The aim here is to find the biaxial strain in the (0001) plane at which the density of SiS2 (CdI2 type) reaches 2.63 g/cm³, within 0.01 g/cm³. Calculations with rVV10 in VASP provide the answer. Runs are available at -1.5, 0, +1.5 and +3 % and at no other settings.

The first run, at -1.5 %, gives 2.80 g/cm³. It is known that stretching a crystal usually lowers its density. Since the value found so far is too high, the search shifts accordingly to 0 %, where the result is 2.74 g/cm³. A linear estimate from the last two runs points to roughly +2.8 %, so the next run uses the nearest available setting, +3 %, and yields 2.63 g/cm³. That is within the tolerance, so the search ends there, after three runs.